**SeC2S2N2 (Pnma): finding the pressure that gives the wanted density**

At what pressure does the density of SeC2S2N2 (Pnma) reach 2.61 g/cm³, within 0.01 g/cm³? We answer this with rVV10 calculations in the unnamed code. Keep the available settings in mind. They are 0, 0.5, 1 and 1.5 GPa, and nothing in between.

First run: at 0.5 GPa, we get 2.49 g/cm³. With the value too low, we look to what we know: pressure raises the density. This points to 1 GPa, which gives 2.56 g/cm³.

Draw a straight line through the last two results. It hits the target near 1.36 GPa. We run at 1.5 GPa, the closest setting we have, and get 2.61 g/cm³. The search ends here, after three runs, since this result meets the target within the tolerance.